Among 9 silicon-doped crystals, we look for one with a maximum gap near the Fermi level of 0.292 eV, within 0.060 eV, calculating the maximum gap near the Fermi level with r2SCAN in the unnamed code for one candidate at a time. The distance to the site's neighbours of each candidate is known from earlier calculations and is listed below.

```
candidate,crystal structure,defect,mean distance to neighbours (Å)
Ta2O5,Cmmm,"Si-doped, cell of 28 atoms",1.7098
In2S3,R-3c,"Si-doped, cell of 30 atoms",2.4327
IrSb3,Im-3,"Si-doped, cell of 32 atoms",2.6380
InGaZnO4,R3m,"Si-doped, cell of 28 atoms",1.7587
InAgSe2,I-42d,"Si-doped, cell of 40 atoms",2.3230
Ga2AsP,P-4m2,"Si-doped, cell of 32 atoms",2.3721
Ga2Te3,I4_1md,"Si-doped, cell of 30 atoms",2.6087
ZnGeP2,I-42d,"Si-doped, cell of 32 atoms",2.3802
Ga4In3As2P5,Cm,"Si-doped, cell of 28 atoms",2.4404
```

We are guided by earlier results for silicon-doped crystals, in which a larger distance to the site's neighbours mostly came with a smaller maximum gap near the Fermi level.

The search starts with Si-doped InAgSe2, which gives 0.415 eV. Since the value is too high, the next candidate should have a larger distance to the site's neighbours. We chose Si-doped ZnGeP2, with 2.3802 Å, and found 1.085 eV. The result for Si-doped ZnGeP2 moved away from the target, against the rule of thumb, so the distance to the site's neighbours is not all that matters here. We continue the search. To bring the result down, we pick a crystal with a larger distance to the site's neighbours, namely Si-doped IrSb3 (2.6380 Å), and obtain 0.304 eV. The result falls within the tolerance, so this is the crystal the search was after.